A search was made for the biaxial strain in the (10-10) plane at which the density of YScGa2O6 (P-3m1) equals 5.13 g/cm³ to within 0.02 g/cm³, using PBEsol as implemented in VASP. Only the settings -3, -1.5, 0, +1.5 and +3 % can be examined, as the runs are restricted to these values.

A first run at 0 % produces 5.27 g/cm³.
It is known that stretching a crystal usually lowers its density. As the result so far was too high, the search continued with +3 %, yielding 5.12 g/cm³.
This is close enough to the target of 5.13 g/cm³, and the search ended after two runs.
Exactly 5.13 g/cm³ would correspond, by interpolation between the runs, to roughly +2.80 %.